In this exercise I search 10 films that contain titanium for an ionisation energy of 5.8 eV, within 0.1 eV, calculating one candidate at a time with PBE in the unnamed code.

Before starting, I list the band gap of the candidates, which earlier calculations have already provided.

```
candidate             crystal structure                    film  band gap (eV)
YTiO3(100)                         Pnma                   5.7 Å           0.26
TiGe(0001)                     P6_3/mmc                   7.6 Å           0.18
TiNiO3(10-11)                       R-3                   8.4 Å           0.42
Sr3Ca3Ti6Se4O14(100)                  –  8 Å, Se at the surface           0.94
TiSiC2(11-20)                      P3m1                   6.4 Å           0.84
TiO2(001)                        P2_1/c                   5.0 Å           2.84
Mg2TiSiO6(0001)                       –  9 Å, Si at the surface           3.44
ZrTiN2O(010)                         Cc                   8.1 Å           1.77
TiNbO4(100)                     P-42_1m                   9.5 Å           0.15
TiWO5(100)                       Pmn2_1                   7.6 Å           2.22
```

In earlier results for films that contain titanium, the band gap and the ionisation energy mostly rise together: a larger band gap usually means a higher ionisation energy. I let this guide the search.

1. For TiNbO4(100), the first candidate, I get an ionisation energy of 4.8 eV.
2. Since the value is too low, I move to Sr3Ca3Ti6Se4O14(100), whose band gap is larger at 0.94 eV. The result is 6.7 eV.
3. By a straight line through the two latest results, the target should lie at a band gap near 0.57 eV. The remaining crystal closest to this is TiNiO3(10-11) (0.42 eV). Its result is 5.8 eV.

This is the crystal I was after, which ends the search.